# The minimum optical phonon frequency of CoSe (NiAs type) as a function of strain along [0001] under uniaxial stress

The aim is the strain along [0001] under uniaxial stress that brings the minimum optical phonon frequency of CoSe (NiAs type) to 84 cm⁻¹ within 1 cm⁻¹. The calculations use r2SCAN in the unnamed plane-wave code. Calculations are available only at -3.6, -2.4, -1.2 and 0 %.

Starting at 0 %, we obtain 106 cm⁻¹. The first run sat at the edge of the available settings and exceeded the target. The search therefore moved inward to -1.2 %, where the result was 100 cm⁻¹.

From the last two runs, a linear estimate puts the target at about -4.4 %. The closest available setting is -3.6 %, which gives 84 cm⁻¹. The search ends at -3.6 %, where the result, 84 cm⁻¹, agrees with 84 cm⁻¹ within the tolerance.